Setting the biaxial strain in the (0001) plane to reach a chosen minimum direct gap in BN (P6_3/mmc)

The aim is to find the biaxial strain in the (0001) plane that gives BN (P6_3/mmc) a minimum direct gap of 3.852 eV, to within 0.010 eV. We run calculations with optB88-vdW in VASP 6.6.1 to find it. The runs are limited to -3, -2, -1 and 0 %.

We start at 0 %. The result is 3.610 eV. The search started at one end of the range, and the result was too low. That leaves only the settings on one side. I chose -1 % for the next run. The result was 3.690 eV. Fitting a straight line to the last two runs, we expect the target at about -3.0 %. We run at -3 %, as close as we can get. The result is 3.852 eV. The target of 3.852 eV is met at -3 %, with 3.852 eV. In total we made three runs.

The table below lists all runs in the order they were made.

```
strain (%),minimum direct gap (eV)
0,3.610
-1,3.690
-3,3.852
```